# Matching a target band gap within a set of crystals of space group R3m that contain sulfur

In this protocol the band gap of 13 crystals of space group R3m that contain sulfur is calculated one crystal after the other with revTPSS in VASP until one of them reaches 1.6 eV within 0.1 eV. The geometries entering the calculations had been obtained earlier by relaxation with PBE. The following table lists the mean atomic mass of each candidate, which is already known.

```
candidate,mean atomic mass (u)
ZnBe3Se3S,45
Cd2SeS,84
ScAuTeS,100
RbK3SeS4,46
ZnS,49
GaAuTeS,107
Mg3ZnSe3S,51
ZnCd3Se3S,84
MgZn4Se2S3,54
SnPbTeS,121
BaCdSO,74
BaPbSO,98
LiGaS2,35
```

The choice of candidate follows a trend seen in earlier results for crystals of space group R3m that contain sulfur: where the mean atomic mass is higher, the band gap is mostly smaller.

For ScAuTeS, with which the search opens, the result is 0.0 eV.

Since the result lies below the target, we turn to a crystal with a lower mean atomic mass, namely ZnS at 49 u. It gives 2.2 eV.

By a straight line through the last two results, the target lies near a mean atomic mass of 63 u. MgZn4Se2S3 comes closest among the rest (54 u) and gives 1.6 eV.

This lies within the tolerance around the target of 1.6 eV, so this crystal is the one sought, found after three runs.